Tuning C (diamond) to a target lattice parameter a by way of the share of C replaced by N

For C (diamond), the share of C replaced by N is varied until the lattice parameter a is 3.575 Å within 0.001 Å. Each run is an r2SCAN calculation in the unnamed code. Runs are possible only at 0, 1.85, 3.12 and 6.25 %.

Starting at 1.85 %: 3.564 Å. The result lies below the target, so a second run at 3.12 % is needed to find the direction. It gives 3.567 Å. A straight line through the last two runs reaches the target at about 6.5 %. The nearest available setting is 6.25 %, which gives 3.575 Å. This is within the tolerance, so the search ends.